Task: among 13 crystals that contain zirconium, find one with a formation energy of -0.603 eV/atom, within 0.100 eV/atom. Method: PBEsol. Program: Quantum ESPRESSO 7.5. One candidate per run. Earlier calculations give the mean nearest-neighbour distance of each candidate. The table lists them.

| candidate | mean nearest-neighbour distance (Å) |
|---|---|
| Zr6HfTiN8 (P2/m) | 2.235 |
| ZrWMo2N4 (P-3m1) | 2.168 |
| ZrWO5 (I4mm) | 1.872 |
| ZrN (WC type) | 2.302 |
| Zr2SiGeO8 (Cmm2) | 1.874 |
| Sr2ZrPbO6 (Fm-3m) | 2.238 |
| NaLaZr2O6 (P4/mmm) | 2.207 |
| Zr2WMoTe16 (I422) | 2.843 |
| ZrHfTi2O8 (C222) | 1.978 |
| ZrTaNbSi6 (P2) | 2.590 |
| ZrHfSi2 (P2_1/m) | 2.578 |
| ZrHf3N4 (C2/m) | 2.242 |
| Zr3Hf (P6_3/mmc) | 3.134 |

The choice uses a trend seen before in crystals that contain zirconium. Crystals of this kind with a larger mean nearest-neighbour distance mostly have a higher formation energy. First candidate: Sr2ZrPbO6. Its formation energy comes out at -2.536 eV/atom. Too low. So the next candidate has a larger mean nearest-neighbour distance. This is Zr2WMoTe16, at 2.843 Å. Result: -0.311 eV/atom. Above the target. Next candidate: ZrTaNbSi6, with a smaller mean nearest-neighbour distance of 2.590 Å. Result: -0.634 eV/atom. It matches -0.603 eV/atom within the tolerance. The search ends with this crystal.